At which biaxial strain in the (0001) plane does Fe2Co4SiPb (R-3m) have a density of 9.488 g/cm³, within 0.008 g/cm³? This is determined with PET-OMat-S calculations in UPET 0.3.1. The available settings are limited to -1, -0.5, 0, +0.5 and +1 %. No other values can be run.

The search begins at 0 %, with a result of 9.530 g/cm³.

The current value is too high, and stretching a crystal usually lowers its density. The search therefore moves to +0.5 %. The result there is 9.490 g/cm³. With this result inside the tolerance, the search ends. It took two runs.